The task is to find a crystal with a minimum direct gap of 3.74 eV among 12 crystals that contain aluminium. A result within 0.20 eV counts. We run HSE03 in VASP, one candidate at a time. The crystal structures were relaxed beforehand, with PBE. The table below lists the mean atomic mass of each candidate. These values are already known.

```
candidate     structure  mean atomic mass (u)
AlInSbAs            R3m                 84.62
Al3As2P            P3m1                 43.63
AlGaInAs3          P3m1                 72.72
Al3SbAsP           Imm2                 51.43
AlPO4            P6_3mc                 20.33
Sc2AlBiO6            R3                 42.19
Al2GaBP4             Pm                 32.30
AlBN2              P3m1                 16.45
Al2GaSb2As         P3m1                 73.69
AlBN2               R3m                 16.45
AlIn2N3           I-4m2                 49.77
AlP         zinc blende                 28.98
```

Here a rule from crystals that contain aluminium helps. As the mean atomic mass goes up, the minimum direct gap mostly goes down in these crystals. We choose accordingly.

We start with Al2GaSb2As. The result is 0.60 eV. To bring the value up, the next candidate has a lower mean atomic mass: Sc2AlBiO6 (42.19 u). The result is 3.46 eV. Since the value is too low, a crystal with a lower mean atomic mass is chosen next. This is Al2GaBP4, with 32.30 u, and it gives 1.38 eV. This is a setback. Al2GaBP4 took us away from the target, against the rule of thumb. The mean atomic mass alone does not decide the result. We go on. With the result below the target, the search moved to AlBN2 (R3m), whose mean atomic mass is lower at 16.45 u, and obtained 4.89 eV. A linear estimate from the last two results points to a mean atomic mass near 21.64 u. The closest remaining candidate is AlPO4, with 20.33 u. Its result is 6.76 eV. The value for AlPO4 went the wrong way. A rule of thumb is only a tendency. Clearly the mean atomic mass is not the whole story. We keep searching. Since the value exceeds the target, the next candidate should have a higher mean atomic mass. This is AlP, at 28.98 u, which yields 3.78 eV. So this is the crystal that matches the target of 3.74 eV. The search ends.